## Which of the crystals that contain antimony has the wanted Young's modulus

The task was to find a crystal with a Young's modulus of 87.09 GPa, within 5.00 GPa, among 10 crystals that contain antimony. Calculations used PET-OMat-S+D3(BJ) in UPET, one crystal after another.

We started from earlier results. The table gives the mean nearest-neighbour distance for each candidate.

```
candidate   structure  mean nearest-neighbour distance (Å)
BaSbBr           Fdd2                                 3.11
GeSnSb4Se8         Cm                                 2.78
GaAlSb2            Cm                                 2.66
Ga4In3Sb7         R3m                                 2.69
InBSbP            R3m                                 2.18
In4BSb3As2         Cm                                 2.49
TaNbSb2            Cc                                 2.77
Sb4Te3S3         C2/m                                 2.77
Li2TaSbO6          R3                                 1.97
Al4Sb2AsP       I-42m                                 2.47
```

Earlier results for crystals that contain antimony showed a pattern. Those with a larger mean nearest-neighbour distance mostly had a lower Young's modulus. This guided the choice.

First came Ga4In3Sb7. Its Young's modulus was 54.26 GPa.

Too low. The next candidate needed a smaller mean nearest-neighbour distance. In4BSb3As2 had 2.49 Å and gave 65.35 GPa.

The linear estimate gave a mean nearest-neighbour distance of about 2.10 Å. InBSbP, at 2.18 Å, was the nearest candidate left. Its result was 106.22 GPa.

This was too high. We picked Al4Sb2AsP, with a larger mean nearest-neighbour distance of 2.47 Å. The result was 87.98 GPa.

This was the crystal we were looking for. The search stopped.